**Picking one of the sheets that contain germanium by its band gap**

Among 14 sheets that contain germanium, we looked for one with a band gap of 2.02 eV, within 0.10 eV. The band gap was calculated with r2SCAN+D3(BJ) in VASP, candidate by candidate.

Earlier work had computed the mean nearest-neighbour distance for all candidates. The values follow.

```
candidate           form  mean nearest-neighbour distance (Å)
GeAsSe      single layer                               2.3903
ZnGeCl6         2 layers                               2.3233
CdGeBr6     single layer                               2.5336
GeSnBi4Te8  single layer                               3.0164
La2GeBr2        2 layers                               3.0756
GeSnSe3S    single layer                               2.5407
GeSeS       single layer                               2.4645
GeSnBi4Se8      2 layers                               2.8169
CrGeTe3         2 layers                               2.5840
Si3GeC2O4   single layer                               1.7177
GeSnSe4     single layer                               2.5975
GeSn2S6     single layer                               2.4573
Ge3Sb2O9        2 layers                               1.7758
GeTeSe          4 layers                               2.6519
```

Earlier results for sheets that contain germanium showed a pattern. Those with a larger mean nearest-neighbour distance mostly had a smaller band gap. This guided the choice.

The first candidate was ZnGeCl6. Its band gap came out as 3.04 eV.

The result was above the target. We chose GeTeSe, whose mean nearest-neighbour distance was larger at 2.6519 Å. It gave 0.00 eV.

Fitting a straight line to the last two results gave a mean nearest-neighbour distance of about 2.4336 Å. The next run was on GeSn2S6, with 2.4573 Å. The value was 1.65 eV.

The linear estimate gave a mean nearest-neighbour distance of about 2.4137 Å. GeAsSe, at 2.3903 Å, was the nearest candidate left. Its result was 2.25 eV.

The target window for mean nearest-neighbour distance was set at 2.3903 Å to 2.4573 Å. It followed from the earlier results and the rule that guided the search. No candidate left untried had a mean nearest-neighbour distance inside it. The nearest value was GeAsSe's, 2.25 eV. The search ended there.